For TlPbI3 (cubic perovskite), the band gap depends on the pressure. The aim is to find the setting that gives 1.22 eV within a tolerance of 0.06 eV, and G0W0@PBE calculations in VASP are used for this. Prior to these calculations, each crystal structure was relaxed with PBE. Calculations can be carried out at the following settings only: 0, 2, 4 and 6 GPa.

At 0 GPa, the calculation yields 2.11 eV.

At the first setting, which lies at one end of those available, the value is too high. It follows that the next candidate is 2 GPa. This run gives 1.71 eV.

Drawing a straight line through the two most recent results places the target at about 4.5 GPa. The calculation is carried out at 4 GPa, the setting closest to this, giving 1.37 eV.

A further step in the same direction is needed. At 6 GPa, the calculation gives 1.08 eV.

No setting meets the tolerance. The neighbouring settings 4 GPa and 6 GPa give results on either side of 1.22 eV, and the nearer of them, from 6 GPa, is 1.08 eV. Linear interpolation between the two places the target at about 5.0 GPa.

In the table that follows, the runs are reproduced in the sequence in which they were carried out.

| pressure (GPa) | band gap (eV) |
|---|---|
| 0 | 2.11 |
| 2 | 1.71 |
| 4 | 1.37 |
| 6 | 1.08 |